**Screening crystals that contain gallium for a target shear modulus**

Among 13 crystals that contain gallium, one with a shear modulus of 21 GPa, within 3 GPa, is sought. The shear modulus is obtained with MACE-MPA-0 in MACE, one candidate per run. The mean nearest-neighbour distance of each candidate is known from earlier calculations and is listed below.

| candidate | mean nearest-neighbour distance (Å) |
|---|---|
| GaCdS2Cl (P2/m) | 2.495 |
| AlGaIn6N8 (P3m1) | 2.028 |
| ScAl6Ga4InN12 (P1) | 1.924 |
| La2ScGaO6 (Fm-3m) | 2.132 |
| Lu4ScAl2GaO12 (R3) | 2.014 |
| GaCu2BS4 (I-42m) | 2.088 |
| Sc8GaInN10 (P-1) | 2.221 |
| GaBP2 (P-4m2) | 2.105 |
| GaInPt4 (P-6m2) | 2.641 |
| AlGa2As2N (P3m1) | 2.214 |
| GaAuSe2 (R3m) | 2.496 |
| Al3GaIn3Sb7 (R3m) | 2.735 |
| Ga2Ag2TeSe3 (Fmm2) | 2.551 |

The candidates are crystals that contain gallium. For such crystals that contain gallium, earlier results link a larger mean nearest-neighbour distance with a lower shear modulus in most cases. The choice relies on this link.

AlGaIn6N8 is calculated first and gives 61 GPa. The result is too high, so the next candidate has a larger mean nearest-neighbour distance: Sc8GaInN10, at 2.221 Å. It gives 130 GPa. The rule of thumb fails for Sc8GaInN10, whose result lies further from the target. The mean nearest-neighbour distance is thus not decisive on its own, and further candidates are calculated. To bring the value down, GaInPt4 is calculated next, with a larger mean nearest-neighbour distance of 2.641 Å. It yields 23 GPa. The result matches the target of 21 GPa within the tolerance, so this crystal is the one sought.